Searching crystals that contain arsenic for a target minimum direct gap

The search asks which of 12 crystals that contain arsenic has a minimum direct gap of 2.3 eV, within 0.2 eV. The minimum direct gap is calculated with PBE0@PBE in GPAW, one candidate at a time. The calculations start from crystal structures that had previously been relaxed with PBEsol.

The table below gives the mean atomic mass of each candidate, which was already known before the search began.

| candidate | mean atomic mass (u) |
|---|---|
| Li6NbAsO8 (P2) | 21.1 |
| Al2GaAsP2 (Imm2) | 43.4 |
| LiAsF6 (R-3) | 24.5 |
| Al4As3P (Pmm2) | 45.5 |
| AlGa5As6 (Cm) | 68.8 |
| K4ZnAs2 (R-3m) | 53.1 |
| Ca3AsF3 (Pm-3m) | 36.0 |
| Al6AsP5 (P-4m2) | 32.6 |
| Ga3AsP2 (I-4m2) | 57.7 |
| Al4Sb3As (I-42m) | 68.5 |
| Al5As3P2 (Cm) | 42.2 |
| Ir2SbAsS2 (P2_1) | 107.5 |

Earlier results for crystals that contain arsenic show that those with a higher mean atomic mass mostly have a smaller minimum direct gap, and this guided the choice of candidates.

The search begins with Al4As3P, and the calculation gives 2.7 eV. That result is too high, so the next candidate is a crystal with a higher mean atomic mass: K4ZnAs2, whose mean atomic mass is 53.1 u. It gives 2.2 eV. With this the search ended, since this crystal meets the target of 2.3 eV, after two runs in total.